Using LDA in GPAW, I calculate the density of states near the Fermi level of one candidate at a time until one of 8 crystals of space group Cmmm reaches 0.126 states/eV per atom, within 0.030 states/eV per atom. All structures come from an earlier relaxation with PBE+D3(BJ). I do not need to calculate the mean atomic mass. It is known for all candidates and listed here.

```
candidate	mean atomic mass (u)
OsI2Br2	120.77
ScAuH4	40.99
TiSiN2F2	23.66
AlAuH4	38.00
OsI2Cl2	102.99
OsI2F2	96.41
GaAuBr4	97.72
InAuH4	52.64
```

Among crystals of space group Cmmm, a higher mean atomic mass mostly goes with a higher density of states near the Fermi level, as earlier results show. This tells me which candidate to try.

For AlAuH4, the first crystal I calculate, the result is 0.064 states/eV per atom. The value falls short of the target, so I move to ScAuH4, whose mean atomic mass of 40.99 u is higher. The calculation gives 0.137 states/eV per atom. So this is the crystal the search was after, and I stop here.